The search covers 8 crystals of space group P3_212, with a target volume per atom of 17.57 Å³ and a tolerance of 0.07 Å³. Calculations are made with r2SCAN in VASP 6.6.1, one candidate at a time. For each candidate, the known mean atomic mass is given in the following table.

| candidate | mean atomic mass (u) |
|---|---|
| TaSiC | 73.68 |
| TaSiGe | 93.89 |
| AlMoSi | 50.34 |
| WSiGe | 94.85 |
| HfTaSi | 129.17 |
| TiTaSi | 85.63 |
| MoSiGe | 65.55 |
| AlMoGe | 65.19 |

Earlier results for crystals of space group P3_212 show that those with a higher mean atomic mass mostly have a larger volume per atom. This is used to guide the choice of candidates.

AlMoSi is calculated first, giving 14.17 Å³. The result is too low. WSiGe, whose mean atomic mass is higher at 94.85 u, follows and gives 14.19 Å³. Since the value is too low, HfTaSi is calculated next for its higher mean atomic mass of 129.17 u. The result is 17.59 Å³. This crystal is therefore the one that was sought, and the search ends.